# Crystals that contain lithium with a prescribed density

Which of 12 crystals that contain lithium reaches a density of 16.3 g/cm³, within 0.3 g/cm³? Each candidate is calculated in turn with PET-OMat-S in UPET 0.3.1.

For all candidates, the mean atomic mass is known in advance:

```
candidate      structure  mean atomic mass (u)
Li4SeS3             P3m1                  25.4
Li2Ta2P3Cl3         Amm2                  57.5
SrLiIn3P4          P-43m                  62.5
Li2MnAlO4         Pmn2_1                  20.0
LiFe3Co3Si3Ge        R3m                  46.2
CaLiZr2Pt12       I4/mmm                 160.7
LiNiPO4             Pnma                  22.9
LiHg           CsCl type                 103.8
LiAg3Cl4           P-43m                  59.0
LiCo6P4            P-6m2                  44.0
Li6CoCl8           Fm-3m                  25.6
Li2TaAsO6           P4/m                  36.6
```

In crystals that contain lithium, as earlier results show, the density mostly rises with the mean atomic mass, being higher where the mean atomic mass is higher, and the choice follows this. For LiAg3Cl4, the first candidate, the density comes out as 3.8 g/cm³. This result is too low, so a crystal with a higher mean atomic mass is taken next: CaLiZr2Pt12, with a mean atomic mass of 160.7 u. It gives 16.4 g/cm³. This crystal is therefore the one sought, found after two runs.